The task is to find which of 16 crystals of space group Cmmm has a volume per atom of 13.40 Å³, within 0.40 Å³. Single-candidate runs with PBE in VASP are used. Candidates and their known mean atomic mass:

| candidate | mean atomic mass (u) |
|---|---|
| HfCrN | 81.50 |
| ZnCdF4 | 42.30 |
| La2Al3BiO9 | 47.45 |
| MgZnBr4 | 68.22 |
| HfTaCo4Si4 | 70.75 |
| In2CoAu | 121.39 |
| LuNiP2 | 73.90 |
| TiIrO4 | 50.68 |
| Sm3Fe2Ge7 | 89.27 |
| Hf3GeO8 | 61.34 |
| RbErFe4As4 | 77.58 |
| HfTiSi2O8 | 34.21 |
| AlCu2Pt | 87.29 |
| Zr2HfTiN4 | 58.10 |
| Na6CuAuO4 | 38.54 |
| Fe2CoNi | 57.33 |

For crystals of space group Cmmm, earlier results indicate that the volume per atom is mostly larger when the mean atomic mass is higher. This is used to select candidates. In2CoAu is taken first. Result: 20.56 Å³. The value is above the target. The next candidate, AlCu2Pt, has a lower mean atomic mass (87.29 u) and gives 13.67 Å³. This meets the target within the tolerance, and the search among the crystals ends here.